**Finding a crystal with a chosen Young's modulus among crystals that contain strontium**

Our question: which of 12 crystals that contain strontium has a Young's modulus of 41.82 GPa, within 8.00 GPa? We calculate the Young's modulus for one candidate at a time, with r2SCAN in VASP. Before we start, here is the formation energy of each candidate, taken from earlier calculations.

```
candidate                  formation energy (eV/atom)
SrCa2AsBr3 (P4/mmm)                             −2.13
BaSrZr2O6 (P4/mmm)                              −3.62
Cs3Sr (Cu3Au type)                               0.14
Sr6Si2SO (C2/m)                                 −1.29
SrGe2PbO6 (Fm-3m)                               −2.00
SrSnO3 (cubic perovskite)                       −2.52
SrPt2O6 (P-31m)                                 −1.15
SrCaO2 (P-3m1)                                  −3.10
SrNi2O6 (P-31m)                                 −1.19
BaSrPb4 (P2_1/m)                                −0.59
SrS (rock salt)                                 −2.47
BaSrAgSbO6 (I-4)                                −1.96
```

For crystals that contain strontium, past results show a trend. When the formation energy is higher, the Young's modulus is mostly lower. We let this guide the search.

1. First up: SrGe2PbO6. We get a Young's modulus of 313.81 GPa.
2. Since the value exceeds the target, the next candidate should have a higher formation energy. This is Cs3Sr, at 0.14 eV/atom, which yields 3.09 GPa.
3. Since the value is too low, a crystal with a lower formation energy is chosen next. This is BaSrPb4, with −0.59 eV/atom, and it gives 42.93 GPa.

That is our crystal. In total we made three runs.